## Determination of the strain along [010] under uniaxial stress that yields a target volume per atom in PdSeS (Pca2_1)

The aim is to identify the strain along [010] under uniaxial stress for which PdSeS (Pca2_1) exhibits a volume per atom of 20.524 Å³ within 0.040 Å³. The calculations employ rev-vdW-DF2 as implemented in VASP. The set of settings at which runs were possible comprises -3, -1.5, 0, +1.5 and +3 % and no others.

A first calculation is made at 0 %, giving 20.187 Å³.

The current value is too low. As stretching a crystal usually gives it more volume, the appropriate next setting is +3 %, for which the calculation returned 20.599 Å³.

The results at 0 % and +3 % bracket the target. A run at the intermediate setting +1.5 % gives 20.398 Å³.

The target of 20.524 Å³ lies between the results for +1.5 % and +3 %, which are neighbouring settings, but neither result falls within the tolerance. The closer of the two is +3 %, at 20.599 Å³. Linear interpolation between them reaches the target at approximately +2.4 %.